The aim is to find, among 13 crystals that contain antimony, a crystal whose density of states near the Fermi level is 0.604 states/eV per atom within 0.050 states/eV per atom. We calculate one candidate after another, using LDA in Elk. We took the crystal structures as relaxed beforehand with r2SCAN.

The mean atomic mass needs no new calculation. The values for all candidates are these:

```
candidate         mean atomic mass (u)
Ba3Sb (Fm-3m)                    133.4
Ga4Sb3P (P-43m)                   84.4
TiSb (NiAs type)                  84.8
GaBSbAs (Pmm2)                    69.3
PbSbNO2 (P4/mmm)                  75.0
Cu2Sb (P4/nmm)                    83.0
NiSb (rock salt)                  90.2
GaInSb2 (R-3m)                   107.0
TiSb (P6_3/mmc)                   84.8
NiSb (NiAs type)                  90.2
AlSb (I-4m2)                      74.4
ScSb (P6_3/mmc)                   83.4
Ni3Cu3Sb2 (Pmm2)                  76.3
```

For crystals that contain antimony, earlier results suggest that the density of states near the Fermi level is mostly higher where the mean atomic mass is higher. We let this guide the search.

1. Our first choice is GaBSbAs. Its density of states near the Fermi level is 0.049 states/eV per atom.
2. The value is too low. NiSb (NiAs type) has a higher mean atomic mass, namely 90.2 u, so it comes next, giving 0.518 states/eV per atom.
3. The result is below the target, so we pick a crystal with a higher mean atomic mass. GaInSb2, at 107.0 u, gives 0.595 states/eV per atom.

Its value matches the target of 0.604 states/eV per atom within the tolerance, so this is the crystal the search was meant to find.